Screening crystals of space group R3m that contain selenium by band gap

Using rSCAN in VASP 6.6.1, we calculate the band gap of 9 crystals of space group R3m that contain selenium one after another until one reaches 1.66 eV within 0.08 eV. A relaxation with PBEsol provides the crystal structures used here. For every candidate, the mean atomic mass is already known and appears in the following table.

| candidate | mean atomic mass (u) |
|---|---|
| Mg2Zn2CdSe5 | 69 |
| SnSeS | 77 |
| CdHgSeS | 106 |
| MgCdSeS | 62 |
| Hg2SeS | 128 |
| MgPbSeS | 86 |
| GeSnSeC | 71 |
| Zn2SeS | 60 |
| Cd2SeS | 84 |

The choice follows a trend from earlier results for crystals of space group R3m that contain selenium: those with a higher mean atomic mass mostly show a smaller band gap. A first calculation for Zn2SeS gives 2.08 eV. The value exceeds the target, and we choose GeSnSeC, whose mean atomic mass is higher at 71 u. It gives 0.00 eV. The last two results place the target at a mean atomic mass of about 62 u on a straight line. Nearest among the remaining crystals is MgCdSeS (62 u), which gave 1.89 eV. A linear estimate from the last two points suggests a mean atomic mass near 63 u. The closest remaining candidate is Mg2Zn2CdSe5, at 69 u, giving 1.64 eV. The result identifies this crystal as the one sought.